We look for the share of P replaced by N that brings the lattice parameter c of AlGa5As3P3 (Pm) to 8.8176 Å, within 0.0400 Å, calculating each setting with PBEsol in the unnamed code. We can only run the calculations at 0, 33.3, 66.7 and 100 %.

Run one is at 33.3 %. It gives 9.3371 Å. Since the value is too high and one run cannot tell the direction, we also run at 66.7 %. The result is 9.0625 Å. From the last two runs, a linear estimate points to 96 %. Rounding to the nearest available setting, we run at 100 % and obtain 8.8104 Å. That result is close enough to the target of 8.8176 Å, and we stop after three runs.

For reference, here are all the runs from this search, in the order they were carried out:

```
share replaced (%)   c (Å)
33.3                9.3371
66.7                9.0625
100                 8.8104
```